The question here is which of 11 crystals of space group P-43m has an effective hole mass of 0.43 mₑ, within 0.04 mₑ. The effective hole mass was calculated with r2SCAN in VASP, for one candidate at a time.

The following table lists the minimum direct gap of each candidate, taken from earlier calculations.

```
candidate,minimum direct gap (eV)
Sn3P4,1.174
Y2Mg3As4,2.018
Y2Mg3P4,2.057
Na3YMgSe4,2.991
Cd4Se3S,1.119
Y2Mg3Bi4,1.682
Y2Mg3Sb4,1.755
Li4SO,3.552
Zn4TeSe3,1.575
Ga4As3P,1.249
NbCu3Se4,1.965
```

In earlier results for crystals of space group P-43m, the minimum direct gap and the effective hole mass mostly rise together, so that a larger minimum direct gap goes with a larger effective hole mass. We use this to pick candidates.

1. For the first candidate, Y2Mg3P4, the calculation yields an effective hole mass of 0.59 mₑ.
2. This is too high, so the next candidate should have a smaller minimum direct gap. We chose Y2Mg3Sb4, with a minimum direct gap of 1.755 eV, which gives 0.40 mₑ.

This crystal is the one we were looking for, and the search ends here.